We determine at what biaxial strain in the (0001) plane the strain normal to the plane of BN (wurtzite) comes to 0.232 % within a tolerance of 0.020 %. The calculations are carried out with PET-MAD-S 1.6 in UPET 0.3.1. Runs are available at -3, -1.5, +1.5 and +3 % and at no other setting.

We begin at +3 %, where the calculation yields −0.240 %.

As the current result is too low and a crystal that is stretched in a plane usually gets thinner across it, the search continues on the side this indicates, with +1.5 %. That run gives −0.128 %.

A straight line through the last two runs reaches the target at about −3.3 %. The nearest available setting is −3 %, and there the calculation gives 0.233 %.

That is close enough to the target, so the search stops at this point, having taken three runs.